### Searching films with (110) faces for a target ionisation energy

The aim is to find, among 9 films with (110) faces, one with an ionisation energy of 5.28 eV (tolerance 0.06 eV). Candidates are calculated one by one using RPBE in VASP 6.6.1. Geometry relaxation was done separately with PBEsol, and the resulting structures were used as they stood. Values of band gap from earlier calculations are listed for every candidate below.

<table>
<tr><th>candidate</th><th>crystal structure</th><th>film</th><th>band gap (eV)</th></tr>
<tr><td>WSiO4(110)</td><td>I4_1md</td><td>8.7 Å</td><td>0.400</td></tr>
<tr><td>AlSb(110)</td><td>zinc blende</td><td>13.1 Å</td><td>0.653</td></tr>
<tr><td>GaAs(110)</td><td>zinc blende</td><td>6.0 Å</td><td>0.258</td></tr>
<tr><td>LiAgCl2(110)</td><td>P4/mmm</td><td>8.0 Å</td><td>1.509</td></tr>
<tr><td>AlAs(110)</td><td>zinc blende</td><td>14.1 Å</td><td>0.858</td></tr>
<tr><td>TiSnS4(110)</td><td>Imma</td><td>10.0 Å</td><td>0.939</td></tr>
<tr><td>BN(110)</td><td>zinc blende</td><td>5.1 Å</td><td>2.597</td></tr>
<tr><td>Cd3Te2Se(110)</td><td>–</td><td>14 Å, Se at the surface</td><td>1.167</td></tr>
<tr><td>PbCl2(110)</td><td>fluorite</td><td>7.3 Å</td><td>3.231</td></tr>
</table>

Earlier work on films with (110) faces suggests that their band gaps and ionisation energies mostly rise together, a larger band gap going with a higher ionisation energy. That guided the selection here.

Starting with GaAs(110), the calculated ionisation energy is 4.89 eV. With the result too low, the next choice is AlAs(110), which has a larger band gap (0.858 eV). The calculation gives 5.26 eV. This crystal meets the target within the tolerance, and the search finished after two runs.